### Biaxial strain in the (0001) plane as a handle on the in-plane stress of SiGe3O8 (R-3)

I looked for the biaxial strain in the (0001) plane that brings the in-plane stress of SiGe3O8 (R-3) to −7.483 GPa, within 1.000 GPa, using PBEsol in VASP 6.6.1. We can only run at -2.4, -1.2, +1.2 and +2.4 %, which means the closest match among those is the best we can report.

First run: −2.4 %, giving −16.172 GPa. The value so far is too low. Since more stretching needs more tensile stress, the next setting to try is −1.2 %, which gave −7.601 GPa. Good enough, as it's inside the tolerance, and the search ends there.